Using PBEsol in Quantum ESPRESSO 7.5, we calculate the formation energy of 14 crystals of four elements one by one until one reaches −0.9906 eV/atom within 0.0600 eV/atom.

For guidance, the table gives the mean atomic mass of every candidate, already known.

```
candidate	structure	mean atomic mass (u)
ZnCd2Hg2Te5	R3m	133
TaCoIrRu	Pmmm	133
Al2GaAsP2	P3m1	43
Na4ZrSnSe6	P1	65
Ga5In2Sb5P2	Cm	89
Al5AsP2N2	R3m	30
ZrHfTi2Ge4	P2/m	82
Co2CuS2O2	Imma	40
YGa2InN4	I-4	50
BaCaHf2O6	Imm2	63
MgTaZnRe	F-43m	114
ZnCdW4O10	Amm2	67
Ti4Al2CN	P-3m1	34
AlGaIn8As10	Pm	88
```

For crystals of four elements, earlier results link a higher mean atomic mass mostly to a higher formation energy. The next candidate is chosen accordingly. ZrHfTi2Ge4 comes first and gives −0.5616 eV/atom. Above target. The next candidate, Na4ZrSnSe6, has a lower mean atomic mass of 65 u and gives −0.9787 eV/atom. That matches the target of −0.9906 eV/atom, so this crystal is the one sought. The search ends after two runs.